Among 11 crystals with the wurtzite structure, a crystal is sought with an effective electron mass of 0.534 mₑ, within a tolerance of 0.010 mₑ. The effective electron mass of each candidate is calculated in turn with r2SCAN, using VASP. The band gap of each candidate is known from earlier calculations and is listed below.

| candidate | band gap (eV) |
|---|---|
| SiGe | 0.7 |
| AlN | 4.9 |
| ZnSe | 1.9 |
| AlP | 2.3 |
| BeSe | 3.7 |
| AuCl | 0.4 |
| LiCl | 6.8 |
| BeTe | 2.6 |
| CdS | 1.6 |
| MgSe | 3.3 |
| CdSe | 1.1 |

In earlier results for crystals with the wurtzite structure, the band gap and the effective electron mass mostly rise together, those with a larger band gap having a larger effective electron mass. This serves as a guide to the choice.

The first candidate is CdSe, for which the effective electron mass comes out as 0.097 mₑ.

To raise the result, the search moves to a larger band gap, selecting LiCl (6.8 eV). The value obtained is 0.533 mₑ.

This crystal is therefore the one sought, and the search ends.